Finding the biaxial strain in the (10-10) plane that gives MnFe2 (CdI2 type) a chosen Fermi velocity

Using PBE in SIESTA 5.4.2, we look for the biaxial strain in the (10-10) plane that brings the Fermi velocity of MnFe2 (CdI2 type) to 2.649 ×10⁵ m/s, with a tolerance of 0.009 ×10⁵ m/s. The available settings are limited to -1.5, -0.75, 0, +0.75 and +1.5 %.

We start at 0 % and get 2.708 ×10⁵ m/s. Since the value is too high and one run shows no direction, we add a run at -0.75 %. It comes out at 2.740 ×10⁵ m/s. A straight line through the last two runs reaches the target at about +1.38 %. The nearest setting available is +1.5 %, which gives 2.588 ×10⁵ m/s. A linear estimate from the last two runs points to about +0.60 %. The nearest setting we can use is +0.75 %, and it gives 2.655 ×10⁵ m/s. That is within the tolerance, so the search ends here.